I want to find the isotropic strain at which the shortest interatomic distance of Nb (bcc) reaches 2.931 Å, within 0.004 Å, using r2SCAN calculations in the unnamed code. My runs have to be done at one of 0, +0.5, +1, +1.5, +2, +2.5 and +3 %.

I started at 0 % and got 2.862 Å. Result is too low. From physics, stretching the lattice lengthens the bonds. Next I ran +1.5 %, and it gave 2.905 Å. The last two runs, joined by a straight line, point to about +2.41 %. The closest I can take is +2.5 %, which gives 2.933 Å. This is within tolerance, so the search ends after three runs.